Our question is which of 11 crystals of space group P6_3/mmc has a minimum direct gap of 1.193 eV, allowing a tolerance of 0.100 eV. We calculate the minimum direct gap with r2SCAN+D3(BJ) in VASP, one candidate after another. Before we start, it helps to look at what earlier calculations tell us. The following table gives the volume per atom for each candidate.

```
candidate  volume per atom (Å³)
HfS2                       22.1
GaTe                       30.4
GaInS3                     20.9
Li2S                       13.6
WS2                        18.0
InSe                       29.7
InS                        26.5
InTe                       36.1
GaInO3                     11.5
MoS2                       17.9
ScHO2                      10.0
```

To choose among the candidates, we rely on earlier results for crystals of space group P6_3/mmc. In those, a larger volume per atom has mostly been accompanied by a smaller minimum direct gap.

To get started, we calculate ScHO2 and obtain 4.655 eV. The result is too high. Following our rule, we turn to GaTe, which has a larger volume per atom of 30.4 Å³, and obtain 1.126 eV. Since this result falls within the tolerance, we have found the crystal that matches 1.193 eV, after two runs.